Among 11 crystals of four elements, the search is for one with a maximum zone-centre phonon frequency without LO shift of 264 cm⁻¹ within 20 cm⁻¹, using PBE calculations in VASP, one candidate at a time.

Each candidate's bulk modulus, known from earlier calculations, appears in the following table.

| candidate | bulk modulus (GPa) |
|---|---|
| NbAlPb2O6 (P4/mmm) | 170 |
| Cd3Hg2Se2S3 (R3m) | 49 |
| ScNbSi2O8 (I-4m2) | 207 |
| Cs2NaBiF6 (Fm-3m) | 30 |
| Ga4Sb2AsP (P-42m) | 54 |
| TiPbSO2 (P4/mmm) | 117 |
| WMoSiN (Pmm2) | 252 |
| Cd3TeSeS (P3m1) | 43 |
| ZrGe2SnO6 (P4/mmm) | 156 |
| Li2TaAsO6 (P4/m) | 163 |
| ScNbSn2O6 (Amm2) | 81 |

For crystals of four elements, earlier results point to a link: a higher bulk modulus usually comes with a higher maximum zone-centre phonon frequency without LO shift. The search uses this as a guide.

A first calculation, for ZrGe2SnO6, yields a maximum zone-centre phonon frequency without LO shift of 819 cm⁻¹. With the result too high, Cd3TeSeS is chosen for its lower bulk modulus of 43 GPa. It yields 251 cm⁻¹. Its value matches the target of 264 cm⁻¹ within the tolerance, so the search ends here.